We look among 11 crystals that contain lutetium for one with a maximum zone-centre phonon frequency without LO shift of 496.0 cm⁻¹, within 20.0 cm⁻¹. The maximum zone-centre phonon frequency without LO shift is calculated for one candidate at a time, with PBE in CP2K.

The bulk modulus of the candidates, from earlier calculations, is listed below.

```
candidate             bulk modulus (GPa)
Lu2Hf2O7 (Fd-3m)                  175.91
LuBi (rock salt)                   55.90
LuSe (rock salt)                   82.51
LuYO3 (P3m1)                      148.53
LuScF6 (P2/m)                      92.42
LuH2 (fluorite)                    94.52
Lu2Zr2O7 (Fd-3m)                  167.44
LuGaIn2O6 (P-6m2)                 148.49
LuAl2 (cubic Laves)                83.66
LuCo2SiGe (I4mm)                  141.93
LuNiP (half-Heusler)              117.36
```

Among crystals that contain lutetium, those with a higher bulk modulus mostly have a higher maximum zone-centre phonon frequency without LO shift, according to earlier results. The search uses this trend.

First, LuBi: the maximum zone-centre phonon frequency without LO shift is 117.7 cm⁻¹. Below the target, the search moves to a higher bulk modulus and takes LuH2 (94.52 GPa). This gives 1178.2 cm⁻¹. A linear estimate from the last two results points to a bulk modulus near 69.68 GPa. The closest remaining candidate is LuSe (82.51 GPa). Its result is 177.8 cm⁻¹. A straight line gives about 86.33 GPa for the bulk modulus. Among the remaining crystals, LuAl2 (83.66 GPa) is nearest. The result is 407.9 cm⁻¹. Since the value is too low, we try LuScF6. Its bulk modulus of 92.42 GPa is higher. The result is 492.2 cm⁻¹. This crystal matches the target of 496.0 cm⁻¹. No further candidates are needed.